## The electron affinity of films with (110) faces: a search for a set value

The task is to find a crystal with an electron affinity of 0.818 eV, within 0.100 eV. There are 11 films with (110) faces to choose from. We calculate them one by one with TPSS in VASP. Before these calculations, all structures had been relaxed with PBEsol.

The band gap of every candidate is known from earlier calculations. Here they are.

```
candidate	crystal structure	film	band gap (eV)
CsCl(110)	CsCl type	5.8 Å	4.662
AlSb(110)	zinc blende	4.4 Å	1.475
Si3Ge2(110)	C2/m	7.7 Å, H-capped	1.544
RbH(110)	rock salt	16.8 Å	2.551
LiCl(110)	rock salt	14.3 Å	5.485
In2TeS(110)	Pmn2_1	7.8 Å	0.867
Mg3Zn2O5(110)	–	7 Å, Zn at the surface	1.125
ScAlGaN3(110)	I4mm	8.6 Å	1.681
In3As2P(110)	C222_1	11.4 Å	1.079
ZrHfO4(110)	I4_1/a	7.1 Å	3.693
In2Se3(110)	Imm2	11.6 Å	1.371
```

Earlier results for films with (110) faces show a pattern. Those with a larger band gap mostly have a smaller electron affinity. We use this to choose the next candidate.

The first candidate is ZrHfO4(110). Its electron affinity comes out as 2.087 eV. This lies above the target. So we move to a larger band gap. CsCl(110) has 4.662 eV and gives 0.850 eV. The result is close enough to 0.818 eV, and the search stops here.